Tuning the volume per atom of La2Hg3Pt3 (Amm2) through the biaxial strain in the (001) plane

The question here is at which biaxial strain in the (001) plane the volume per atom of La2Hg3Pt3 (Amm2) comes to 23.048 Å³, to within 0.020 Å³. Calculations with r2SCAN in VASP are used to find it. Keep in mind that runs are possible at -2.4, -1.6, -0.8 and 0 % and at no other settings.

Our starting point is 0 %. There the result is 23.091 Å³. The result is too high. Physics helps with the next choice here: stretching a crystal usually gives it more volume. Following this, we move to −1.6 %, which gives 22.932 Å³. By a linear estimate through the last two runs, the target lies near −0.43 %. The run at −0.8 %, the nearest available setting, gives 23.016 Å³. Between −0.8 % and 0 % there is no further setting to try, and the target of 23.048 Å³ sits between their results without either one being close enough. We therefore report −0.8 %, whose result of 23.016 Å³ is the closer one. If the value changed linearly between the two, the target would be reached at about −0.46 %.